The question for this entry: at which pressure does the Drude plasma energy of TaNi2 (I4/mmm) reach 4.212 eV, within 0.006 eV? We answer it with PBE calculations in Quantum ESPRESSO. Only 0, 3, 6 and 9 GPa are available as settings for a run.

We start at 0 GPa and get 4.129 eV. With the first run at an end of the range and its value too low, there is just one side left to search. Next in line is 6 GPa, giving 4.208 eV. This is within the tolerance, and the search is complete after two runs.